## Search among films that contain gallium for a target minimum direct gap

The minimum direct gap of 16 films that contain gallium is calculated one candidate at a time, with r2SCAN in the unnamed code, until one reaches 1.112 eV within 0.060 eV.

The mean nearest-neighbour distance of each candidate, known from earlier calculations, is listed below.

<table>
<tr><th>candidate</th><th>crystal structure</th><th>film</th><th>mean nearest-neighbour distance (Å)</th></tr>
<tr><td>Y2ScGaN4(010)</td><td>Cm</td><td>6.5 Å</td><td>2.0143</td></tr>
<tr><td>GaIn2AsP2(010)</td><td>Cc</td><td>6.2 Å</td><td>2.4186</td></tr>
<tr><td>GaBiO3(001)</td><td>Pcca</td><td>5.0 Å</td><td>2.0292</td></tr>
<tr><td>Al2GaIn2P5(11-20)</td><td>R3m</td><td>8.0 Å</td><td>2.3739</td></tr>
<tr><td>InGaZnO4(11-20)</td><td>R3m</td><td>8.2 Å</td><td>1.9404</td></tr>
<tr><td>GaP(10-10)</td><td>wurtzite</td><td>10.0 Å</td><td>2.3121</td></tr>
<tr><td>GaIn4P5(11-20)</td><td>R3m</td><td>6.1 Å</td><td>2.4739</td></tr>
<tr><td>GaInS3(11-20)</td><td>R3c</td><td>12.7 Å</td><td>2.2922</td></tr>
<tr><td>Ga2In3As5(100)</td><td>Imm2</td><td>6.3 Å</td><td>2.5184</td></tr>
<tr><td>GaAg2BS4(100)</td><td>I-4</td><td>5.5 Å</td><td>2.0936</td></tr>
<tr><td>AlGa2N3(100)</td><td>Imm2</td><td>7.9 Å</td><td>1.8635</td></tr>
<tr><td>GaIn2As3(11-20)</td><td>P3m1</td><td>8.5 Å</td><td>2.5304</td></tr>
<tr><td>AgGaS2(110)</td><td>I-42d</td><td>18.0 Å</td><td>2.3264</td></tr>
<tr><td>Al3GaP2N2(11-20)</td><td>P3m1</td><td>8.7 Å</td><td>2.0299</td></tr>
<tr><td>Ga2GeTe(110)</td><td>I-42d</td><td>12.6 Å</td><td>2.5041</td></tr>
<tr><td>GaIn4Bi3As2(100)</td><td>I-4m2</td><td>4.6 Å</td><td>2.6986</td></tr>
</table>

Among films that contain gallium, those with a larger mean nearest-neighbour distance have mostly had a smaller minimum direct gap in earlier results, and the search uses this.

The first candidate is Ga2In3As5(100), with a minimum direct gap of 0.910 eV. The result lies below the target, so GaIn2AsP2(010) is tried next, as its mean nearest-neighbour distance is smaller (2.4186 Å). It gives 1.149 eV. Result for GaIn2AsP2(010): 1.149 eV. This meets the target of 1.112 eV.